The pressure that gives SrO (rock salt) a chosen lattice parameter a

Here, PET-MAD-S 1.6 calculations in UPET locate the pressure that gives SrO (rock salt) a lattice parameter a of 5.162 Å to within 0.007 Å. Only the settings 0, 2, 4, 6 and 8 GPa are available for this search.

The search begins at 2 GPa, which yields 5.128 Å. The current value is too low. It is known that pressure usually shortens the lattice parameters. This points the search to 0 GPa, and the run there gives 5.165 Å. With this result inside the tolerance, the search concludes after two runs.